Which of 10 crystals of space group I-4 had a band gap of 4.91 eV, within 0.20 eV? To find out, we calculated the band gap of one candidate at a time, using LAK in VASP 6.6.1. All structures had been relaxed with PBEsol before we ran the calculations described here.

We already had the mean atomic mass of all candidates, as shown in the table below.

\begin{tabular}{lr}
\hline
candidate & mean atomic mass (u) \\
\hline
NaLiAsPN4 & 24 \\
Hf2SiGeO8 & 49 \\
Ba2WMoO8 & 57 \\
HgAl2Se4 & 81 \\
Si5CN8 & 19 \\
ZrHfSi2O8 & 38 \\
GaInAg2Te4 & 114 \\
TiSnSe4 & 80 \\
ZrHf2TiO8 & 52 \\
TlCuSn2P4 & 79 \\
\hline
\end{tabular}

We used a trend seen in earlier results for crystals of space group I-4: those with a higher mean atomic mass mostly had a smaller band gap. This guided which candidate we picked.

The first candidate was ZrHf2TiO8, and its band gap came out as 3.97 eV. This was too low, so next we chose a crystal with a lower mean atomic mass: ZrHfSi2O8, whose mean atomic mass is 38 u. It gave 5.02 eV. That was close enough, and we had found the crystal we were after.